### Search over biaxial strain in the (001) plane for a chosen mean nearest-neighbour distance in Nb8As3P5 (Cm)

For Nb8As3P5 (Cm), the biaxial strain in the (001) plane giving a mean nearest-neighbour distance of 2.5804 Å within 0.0010 Å is sought by calculation (PET-OMat-S, UPET 0.3.1). Settings that can be run are limited to 0, +1, +2 and +3 %.

Starting at 0 %, the result is 2.5628 Å. So far the value is too low. The next run uses +1 %, chosen because stretching a crystal usually moves its atoms apart. It gives 2.5730 Å. From a linear estimate through the last two points, the target lies at about +1.7 %. The nearest setting available is +2 %, which gives 2.5810 Å. The target was 2.5804 Å, and this result is within tolerance. Done.